Adjustment of biaxial strain in the (0001) plane to reach a target minimum direct gap in CaMg2As2 (P-3m1)

The search concerns CaMg2As2 (P-3m1) and asks which biaxial strain in the (0001) plane brings its minimum direct gap to 2.22 eV, within 0.02 eV. The answer is obtained from G0W0@PBE calculations in ABINIT. All calculations used structures that had previously been relaxed with PBEsol. Calculations are available only at -0.8, 0, +0.8 and +1.6 %.

The first run, at 0 %, gives 2.33 eV. The value lies above the target, but with only one point the direction in which to proceed is undetermined. A run at +0.8 % gives 2.21 eV. With this result inside the tolerance, the search is complete after two runs. Interpolated between the calculated points, exactly 2.22 eV would be attained at about +0.733 %.